The question to be answered is at which biaxial strain in the (0001) plane the volume per atom of Ag (hcp) reaches 16.58 Å³, within 0.05 Å³. It is answered by calculations with PBE+D3(BJ) in VASP. It is assumed that runs are possible at -3.6, -2.4, -1.2 and 0 % and at no other settings.

First, the calculation is carried out at −3.6 %. The result is 16.18 Å³. It is known that stretching a crystal usually gives it more volume. With the current value too low, the setting is therefore moved to −1.2 %, and 16.69 Å³ is obtained. As the target lies between the outcomes at −3.6 % and −1.2 %, the next run is placed at −2.4 %. This yields 16.43 Å³. No setting meets the tolerance. The neighbouring settings −2.4 % and −1.2 % give results on either side of 16.58 Å³, and the nearer of them, from −1.2 %, is 16.69 Å³. Linear interpolation between the two places the target at about −1.7 %.

For reference, every run is summarized below in the order of execution.

| strain (%) | volume per atom (Å³) |
|---|---|
| −3.6 | 16.18 |
| −1.2 | 16.69 |
| −2.4 | 16.43 |